A target mean nearest-neighbour distance among crystals of the CsCl type that contain rhodium

This workflow searches 11 crystals of the CsCl type that contain rhodium for one whose mean nearest-neighbour distance equals 2.5705 Å to within 0.0100 Å, calculating candidates one after another with PBEsol in VASP 6.6.1. Each candidate's mean atomic mass is already known and serves as a guide. The values are listed below.

```
candidate  mean atomic mass (u)
GaRh                       86.3
MnRh                       78.9
BeRh                       56.0
HfRh                      140.7
RhPb                      155.1
YRh                        95.9
ScRh                       73.9
CuRh                       83.2
MgRh                       63.6
ZrRh                       97.1
RhRu                      102.0
```

The choice is guided by earlier results for crystals of the CsCl type that contain rhodium, where the mean nearest-neighbour distance is mostly larger when the mean atomic mass is higher.

The first calculation, for ScRh, yields 2.7604 Å. This is too high, so the next candidate should have a lower mean atomic mass. The choice is BeRh, whose mean atomic mass is 56.0 u, and it gives 2.3845 Å. A linear estimate based on the last two results points to a mean atomic mass of about 64.9 u, so MgRh, whose mean atomic mass of 63.6 u is nearest among those left, is calculated next. It gives 2.6701 Å. No crystal found in the search reaches 2.5705 Å, and the workflow therefore closes after three runs. Following the rule used to choose candidates, and in light of the values already computed, the mean atomic mass of the wanted crystal is expected to lie between 56.0 u and 63.6 u. None of the untried candidates does, so the search ends with MgRh's 2.6701 Å as the closest result.